**Step by step: choosing the pressure for a wanted mean nearest-neighbour distance in NiPtSi (half-Heusler)**

Using PBEsol in Quantum ESPRESSO 7.5, we will search for the pressure at which the mean nearest-neighbour distance of NiPtSi (half-Heusler) comes to 2.364 Å, allowing a deviation of 0.002 Å. For this question, the allowed settings are 0, 2.5, 5 and 10 GPa. A run at any other setting is not possible.

To begin, a run at 0 GPa yields 2.401 Å. So far the value is too high. Since pressure usually brings the atoms closer together, the next setting should lie on the side this points to, so we try 5 GPa. It gives 2.382 Å. A straight line through the last two runs reaches the target at about 9.7 GPa. The nearest available setting is 10 GPa, which gives 2.365 Å. This result is close enough to the target of 2.364 Å, and the search stops here after three runs.